Which of 10 films that contain cadmium has a work function of 5.12 eV, within 0.07 eV? We calculate the work function one candidate at a time with PBEsol in VASP 6.6.1.

We already have the mean nearest-neighbour distance for all candidates from earlier calculations. Here they are:

<table>
<tr><th>candidate</th><th>crystal structure</th><th>film</th><th>mean nearest-neighbour distance (Å)</th></tr>
<tr><td>MnAlCdCu(110)</td><td>P4mm</td><td>8.0 Å</td><td>2.5643</td></tr>
<tr><td>Cd2Hg3(101)</td><td>–</td><td>12 Å, Cd at the surface</td><td>3.0752</td></tr>
<tr><td>Mg3Cd(111)</td><td>Cu3Au type</td><td>12.7 Å</td><td>3.1026</td></tr>
<tr><td>LiCdO2(11-20)</td><td>R-3m</td><td>4.8 Å</td><td>2.0426</td></tr>
<tr><td>ZnCdNF(11-20)</td><td>P3m1</td><td>8.5 Å</td><td>2.0390</td></tr>
<tr><td>YCdPt(110)</td><td>I4mm</td><td>12.9 Å</td><td>2.8475</td></tr>
<tr><td>NaCd(010)</td><td>Pmmn</td><td>7.8 Å</td><td>3.0864</td></tr>
<tr><td>Cd3Au(111)</td><td>Cu3Au type</td><td>9.8 Å</td><td>2.9355</td></tr>
<tr><td>CaCd3(111)</td><td>Cu3Au type</td><td>13.2 Å</td><td>3.1270</td></tr>
<tr><td>CdAg(110)</td><td>CsCl type</td><td>7.0 Å</td><td>2.8616</td></tr>
</table>

Past results for films that contain cadmium point the way: a larger mean nearest-neighbour distance has mostly come with a smaller work function, and the choice follows from that.

Our first calculation is for Mg3Cd(111) and gives 3.91 eV. Below the target. MnAlCdCu(110) has a smaller mean nearest-neighbour distance, 2.5643 Å, and gives 4.45 eV. Too low a value calls for a smaller mean nearest-neighbour distance. The candidate LiCdO2(11-20), with 2.0426 Å, is calculated next and gives 5.43 eV. We are closing this search with no hit. Judging by the results so far and the rule we searched by, the mean nearest-neighbour distance of the wanted crystal should lie between 2.0426 Å and 2.5643 Å. None of the untried candidates has a mean nearest-neighbour distance in that interval. The closest was LiCdO2(11-20), with 5.43 eV.